## Tuning the in-plane stress of PrAlSn (I4_1md) by biaxial strain in the (001) plane

I want the biaxial strain in the (001) plane at which the in-plane stress of PrAlSn (I4_1md) reaches 0.827 GPa, within 0.200 GPa. I calculate it with SevenNet-0 in SevenNet 0.13.0. Runs are possible at -3, -1.5, +1.5 and +3 % only.

The first run, at -1.5 %, gives -1.002 GPa.

I need to correct a value that is too low. Given that more stretching needs more tensile stress, the setting to try is +1.5 %. It yields 0.855 GPa.

This result is within the tolerance, so no further runs are needed.